The target is a minimum direct gap of 0.583 eV, with a tolerance of 0.100 eV, among 11 crystals of space group P6_3. Each candidate is calculated separately with PBE in VASP.

Earlier calculations already provide the formation energy of all candidates:

```
candidate	formation energy (eV/atom)
RbScSiO4	-2.896
La3AgSnS7	-1.510
NaAlSiO4	-2.731
LiIO3	-1.012
NaLiSO4	-1.850
CsAlSiO4	-2.784
KAlSiO4	-2.800
CsLiSO4	-1.920
RbAlSiO4	-2.793
La3AgSiS7	-1.615
Si3P4	0.056
```

The choice follows a trend seen in earlier results for crystals of space group P6_3: those with a higher formation energy mostly have a smaller minimum direct gap.

The first candidate is CsLiSO4, with a minimum direct gap of 5.442 eV. Too high. The next candidate is Si3P4, whose formation energy is higher at 0.056 eV/atom, and it gives 0.641 eV. This is close enough to 0.583 eV, and the search ends here after two runs.